# Selecting from crystals of the CdI2 type by lattice parameter a

The task is to find which of 12 crystals of the CdI2 type has a lattice parameter a of 3.253 Å, within 0.070 Å. The lattice parameter a is calculated for one candidate at a time, with PET-MAD-S 1.6 in UPET 0.3.1.

What we know beforehand is the mean atomic mass of every candidate, listed here:

| candidate | mean atomic mass (u) |
|---|---|
| Ag2F | 78.25 |
| Al2Pb | 87.05 |
| Al2Sn | 57.56 |
| V2N | 38.63 |
| Al2Ge | 42.20 |
| V2C | 37.96 |
| RhRu2 | 101.68 |
| Al2Cu | 39.17 |
| TaW2 | 182.88 |
| Ti2O | 37.24 |
| TiW2 | 138.52 |
| In2F | 82.88 |

Among crystals of the CdI2 type, a higher mean atomic mass has mostly gone together with a larger lattice parameter a in earlier results. This trend, which we apply only within crystals of the CdI2 type, guides our choice.

Al2Ge is calculated first, and its lattice parameter a is 2.905 Å. That is too low, so the next candidate should have a higher mean atomic mass: Al2Sn, with 57.56 u, which gives 3.106 Å. Taking the last two results as points on a straight line places the target at a mean atomic mass near 68.79 u. With 78.25 u, Ag2F is the nearest remaining candidate. It gives 2.999 Å. This goes against the rule of thumb, since Ag2F lands further from the target. Other things than the mean atomic mass matter too, and the search carries on. Since the result is below the target, we turn to a crystal with a higher mean atomic mass, namely Al2Pb (87.05 u). It gives 3.210 Å. This crystal satisfies the target of 3.253 Å, which ends the search.